The search covers 8 crystals that contain aluminium, looking for an elastic constant C44 of 13.52 GPa with a tolerance of 2.00 GPa. Each candidate is calculated separately with SevenNet-l3i5 in SevenNet. For each candidate, the formation energy is known from earlier calculations and appears in the following table.

```
candidate   structure  formation energy (eV/atom)
Al10CuPt4      I4/mmm                     -0.7774
Y2AlGaN4         P3m1                     -1.0271
Al3NiIrRu        P4mm                     -0.7866
LaScTiAlO6         R3                     -3.1413
GaAlSb2        P4/mmm                      0.0172
Al2Re       CdI2 type                     -0.2923
AlInSe3           R32                     -0.5916
Al3CuAg          P3m1                     -0.0732
```

Earlier results for crystals that contain aluminium show that those with a higher formation energy mostly have a lower elastic constant C44, and this guides the choice of candidates.

The search opens with Al3NiIrRu, at 57.47 GPa. This is too high, so a crystal with a higher formation energy is next: GaAlSb2, with 0.0172 eV/atom. It gives 13.00 GPa. This is the crystal that matches 13.52 GPa, found after two runs.